# Finding a wanted electron affinity among films that contain selenium

Among 9 films that contain selenium, you look for an electron affinity of 4.72 eV, with a tolerance of 0.03 eV. The calculations run one by one in GPAW 26.7.0 with PBEsol+D3(BJ). The structures come from an earlier relaxation with PBE, not with the method used here. Previous calculations supply the band gap of all candidates, listed below.

```
candidate        crystal structure                     film  band gap (eV)
ZnSe(110)              zinc blende                   18.3 Å            1.4
MgZnSeS(11-20)                P3m1                    8.1 Å            2.5
Cd3TeSeS(100)                 Imm2                    8.9 Å            1.2
Cd5Te3Se2(110)                   –  12 Å, Se at the surface            1.0
LiInSe2(010)                Pna2_1                   17.1 Å            1.7
Cd3Te2Se(10-10)                  –  12 Å, Se at the surface            1.0
SnSe2(001)                   Fd-3m                    5.5 Å            0.5
Zn2SeS(11-20)                 P3m1                    5.9 Å            2.4
Cd2HgTe2Se(010)               Imm2                    9.2 Å            0.9
```

For films that contain selenium, previous calculations show that band gap and electron affinity mostly move in opposite directions. A larger band gap thus points to a smaller electron affinity, and we choose accordingly.

You start with Cd3TeSeS(100), which gives 4.34 eV. The result lies below the target. You move to a smaller band gap and pick SnSe2(001) (0.5 eV), which yields 4.72 eV. The value is close enough to 4.72 eV, so this crystal is the answer.